For BaSb2O6 (P-31m), the question is which biaxial strain in the (0001) plane brings the minimum direct gap to 2.8 eV, within 0.1 eV. This is answered by calculations with PBE in VASP 6.6.1. All structures used here were relaxed beforehand with PBEsol. Runs are limited to -0.8, 0, +0.8 and +1.6 %, and no intermediate settings are available.

The first run, at 0 %, gives 3.2 eV. As the result is too high and the direction of change is not yet known, a second calculation follows at +0.8 %. It yields 3.0 eV. A straight line through the last two runs reaches the target at about +1.60 %. The nearest available setting is +1.6 %, which gives 2.8 eV. With 2.8 eV at +1.6 %, the target is reached, and the search stops after three runs.